# Finding the strain along the line at right angles to a shortest lattice vector under uniaxial stress that gives W2Se3S (single layer) a chosen band gap

For W2Se3S (single layer), we look for the strain along the line at right angles to a shortest lattice vector under uniaxial stress that gives a band gap of 1.541 eV, accepting a deviation of 0.007 eV. The runs are done with VASP 6.6.1 at the PBE level. In this protocol, the allowed settings are fixed to 0, +1, +2 and +3 %. Intermediate settings cannot be run.

We begin with 0 %, which yields 1.591 eV.

The first run used a setting at one end of the available range, and its result came out too high. Only settings on one side are left to try, so the next run uses +1 %. It gives 1.542 eV. That is close enough to the target, and no further run is needed.